### Searching among crystals of two elements for a given density

The question is which of 12 crystals of two elements reaches a density of 3.06 g/cm³, within 0.40 g/cm³. We answer it by calculating one candidate after the other with r2SCAN-L in VASP 6.6.1. The table below lists the mean atomic mass of each candidate, which is already known.

```
candidate    structure  mean atomic mass (u)
CdO          CsCl type                    64
SiSe2           C222_1                    62
WP             WC type                   107
BeO           P4_2/mnm                    13
SiC           wurtzite                    20
Cu3N         ReO3 type                    51
IrSn            P6/mmm                   155
Al2Cu           I4/mcm                    39
AuPd         CsCl type                   152
In2Ru           P4/mmm                   110
AlP        zinc blende                    29
GaSe          P6_3/mmc                    74
```

For crystals of two elements, earlier results suggest that mean atomic mass and density mostly rise together. A candidate with a higher mean atomic mass is therefore likely to have a higher density, and we choose accordingly.

1. First we calculate In2Ru and find 8.51 g/cm³.
2. The result is above the target. We therefore try Cu3N, with a lower mean atomic mass of 51 u, and obtain 6.11 g/cm³.
3. The value lies above the target. Moving to a lower mean atomic mass, we calculate BeO, whose mean atomic mass is 13 u, and get 2.90 g/cm³.

The search is finished, since this crystal comes close enough to 3.06 g/cm³. It took three runs.